This search runs through 16 crystals that contain zinc one by one. It stops at a band gap of 4.16 eV, within 0.20 eV. All calculations use WC in SIESTA. The table below gives the known mean atomic mass of each candidate.

\begin{tabular}{lrr}
\hline
candidate & structure & mean atomic mass (u) \\
\hline
Mn3Zn4Au & Cmmm & 77.9 \\
NbZn3 & Cu3Au type & 72.3 \\
ZnAlInO4 & R3m & 38.7 \\
ZnCd2HgS4 & Cm & 77.4 \\
ZnCuS2 & C2/m & 48.3 \\
ZnCdSeS & P3m1 & 72.2 \\
Mg2ZnCdO4 & R3m & 36.3 \\
ZnGeN2 & I-42d & 41.5 \\
ZnSiN2 & P3m1 & 30.4 \\
MgZn2CdS4 & P3m1 & 49.5 \\
ScZnAlO4 & R3m & 28.8 \\
Zn2SiSnN4 & Pc & 41.7 \\
ZnSiO3 & R-3 & 28.3 \\
K4ZnP2 & C222\_1 & 40.5 \\
MgZnO2 & R3m & 30.4 \\
KZnF3 & cubic perovskite & 32.3 \\
\hline
\end{tabular}

For crystals that contain zinc, mean atomic mass and band gap tend to move in opposite directions. Earlier results show a higher mean atomic mass mostly paired with a smaller band gap. This steers the choice.

Candidate one is ZnSiN2. Result: 0.78 eV.

This undershoots. The search turns to ZnSiO3, whose mean atomic mass is lower at 28.3 u. The result is 4.05 eV.

This crystal fits the requirement. No further candidates are needed.